To find the strain along [001] under uniaxial stress at which the mean nearest-neighbour distance of Be4CdTe5 (I-4m2) comes to 2.4742 Å within 0.0004 Å, we ran PBEsol calculations in VASP. The possible settings were -1.6, -0.8, 0, +0.8 and +1.6 %, and runs were restricted to these.

At 0 %, the first calculation gave 2.4766 Å. Because stretching a crystal usually moves its atoms apart and the last result was too high, the next setting followed directly: -1.6 %. Its run gave 2.4726 Å.

A linear estimate from the last two runs gave about -0.96 %. At -0.8 %, the nearest available setting, the result was 2.4745 Å. This was within the tolerance, so the search ended after three runs.